## Density of Zr2I3Br3 (Pm) as a function of pressure

This section searches for the pressure that gives Zr2I3Br3 (Pm) a density of 4.934 g/cm³, with a tolerance of 0.020 g/cm³. All runs use PBE+D3(BJ), as implemented in VASP 6.6.1. The available settings are limited to 0, 0.5, 1 and 1.5 GPa.

A first calculation at 1.5 GPa gives 5.373 g/cm³. So far the value is too high. The next setting, 0.5 GPa, is chosen on the side indicated by the fact that pressure raises the density, and it gives 5.123 g/cm³. A linear estimate from the last two runs places the target near -0.26 GPa. The closest setting that can be run is 0 GPa, and it gives 4.925 g/cm³. The result lies within the tolerance, so the search stops here.